**Solution: the biaxial strain in the (100) plane needed for a given volume per atom of Sc2AlN3 (C2/c)**

At which biaxial strain in the (100) plane does the volume per atom of Sc2AlN3 (C2/c) reach 10.62 Å³, within 0.01 Å³? Calculations with PET-MAD-S 1.6 in UPET answer this. Only the settings 0, +0.5, +1 and +1.5 % are available for the runs, so the answer has to be one of these.

We start at 0 %. The result is 10.36 Å³.

It is known that stretching a crystal usually gives it more volume. Since the value so far is too low, this points the search toward +1 %, and that setting gives 10.53 Å³.

A straight line through the last two runs reaches the target at about +1.53 %. The nearest available setting is +1.5 %, which gives 10.62 Å³.

No more runs are needed, since this result is within the tolerance of the target.